The question here is which biaxial strain in the (11-20) plane sets the strain normal to the plane of Ti7C3N4 (R3m) to -0.9 %, within 0.1 %, and we answer it with PET-MAD-S 1.6 calculations in UPET 0.3.1. Calculations are possible at -1.5, -0.75, +0.75 and +1.5 % and at no intermediate or further settings.

The search begins at -0.75 %, where the result is 0.5 %.

The current result is too high. It is known that a crystal that is stretched in a plane usually gets thinner across it. The search accordingly steps to +1.5 %, where the value becomes -0.9 %.

This lies within the tolerance of the target, so the search ends.